A crystal with an effective electron mass of 0.446 mₑ, within 0.020 mₑ, is sought among 11 crystals that contain sulfur. One candidate at a time is calculated with GLLB-SC in GPAW. The geometries used here come from an earlier relaxation with HSE06.

Earlier calculations provide the minimum direct gap for every candidate. The following table collects these values.

| candidate | structure | minimum direct gap (eV) |
|---|---|---|
| ZnS | P6_3mc | 3.6 |
| Mg2SeS | P-4m2 | 5.4 |
| ScCuS2 | R-3m | 3.7 |
| GeS2 | I-42d | 4.5 |
| GaCd2CuS4 | I-42m | 2.0 |
| CdPb2SeS2 | P-3m1 | 1.5 |
| GaCuS2 | I-42d | 2.2 |
| SnS2 | Fd-3m | 2.6 |
| HgPb2SeS2 | P-3m1 | 1.1 |
| MgCdS2 | P3m1 | 3.6 |
| In2S3 | R-3c | 1.8 |

Earlier results for crystals that contain sulfur show that those with a larger minimum direct gap mostly have a larger effective electron mass. This guides the choice among the candidates.

1. For ScCuS2, the first candidate, the effective electron mass is 0.734 mₑ.
2. This result is too high, so the next candidate should have a smaller minimum direct gap. It is GaCuS2, with a minimum direct gap of 2.2 eV, and gives 0.182 mₑ.
3. From a straight line through the last two results, the target lies at a minimum direct gap of about 2.9 eV. The next candidate is SnS2, with 2.6 eV. Its result is 0.460 mₑ.

This crystal meets the target within the tolerance. The search is complete.